**Search for a target mean nearest-neighbour distance among crystals of four elements**

I was looking for one among 11 crystals of four elements with a mean nearest-neighbour distance of 2.5788 Å, to within 0.0400 Å. Each candidate was calculated in turn in CP2K 2026.2 using rev-vdW-DF2.

Each candidate's mean atomic mass was known in advance and is given here.

| candidate | structure | mean atomic mass (u) |
|---|---|---|
| SrPbAsI | Pmm2 | 124 |
| Zn3HgTe2S2 | P3m1 | 90 |
| Ge2BiSb3Te8 | Cm | 124 |
| CaMgC2O6 | R-3 | 18 |
| TaW3Se2S6 | Imm2 | 90 |
| HfWMo2Se8 | Pmm2 | 99 |
| SrSiS2F2 | Pmn2_1 | 36 |
| Ti2PdPtGe2 | P-4m2 | 90 |
| NbWCN | Pmm2 | 76 |
| K3BaSe2Cl | P4/mmm | 64 |
| ZrHfTaSi | Pm | 120 |

Among crystals of four elements, earlier results showed mean atomic mass and mean nearest-neighbour distance mostly rising together: a higher mean atomic mass usually meant a larger mean nearest-neighbour distance. This guided the choice. The search began with SrSiS2F2, for which I got 2.0197 Å. Since the value was too low, I went for NbWCN, with a higher mean atomic mass of 76 u. It came out at 2.1918 Å. The result fell short, so the next pick was HfWMo2Se8, which has a higher mean atomic mass (99 u). That gave 2.5750 Å. That matched the target of 2.5788 Å within the tolerance, which made this crystal the answer.